# Selecting crystals that contain potassium by their heat capacity at 300 K

The aim was to find which of 14 crystals that contain potassium has a heat capacity at 300 K of 26.1 J/(K·mol of atoms), within 0.1 J/(K·mol of atoms). Candidates were calculated one after another using PET-OMAD-S in UPET 0.3.1.

For each candidate, the volume per atom has been calculated previously. The values are collected below.

```
candidate           volume per atom (Å³)
Rb3KCl4 (Pm-3m)                   34.000
K2O (antifluorite)                21.159
KNa3Cl4 (Pm-3m)                   24.620
Rb3KI4 (Pm-3m)                    47.268
K4Li4TeS3 (I4mm)                  23.130
KW3 (Fm-3m)                       17.138
K8TeSe3 (Pm-3m)                   38.487
KHgAs (P6_3/mmc)                  29.387
RbK3Br4 (Pm-3m)                   36.531
KNa3F4 (Pm-3m)                    14.534
Rb3KBr4 (Pm-3m)                   38.980
KYS2 (R-3m)                       24.996
K8Te3Se (Pm-3m)                   42.197
KCdSb (P4/nmm)                    30.986
```

For crystals that contain potassium, earlier results indicate that the heat capacity at 300 K is mostly higher where the volume per atom is larger. The choice of candidates follows this trend.

The first calculation, for KW3, gave 24.4 J/(K·mol of atoms). The last result fell short of the target. We therefore moved to a larger volume per atom and calculated RbK3Br4 (36.531 Å³), obtaining 26.1 J/(K·mol of atoms). It is therefore the crystal that was looked for. The search required two runs.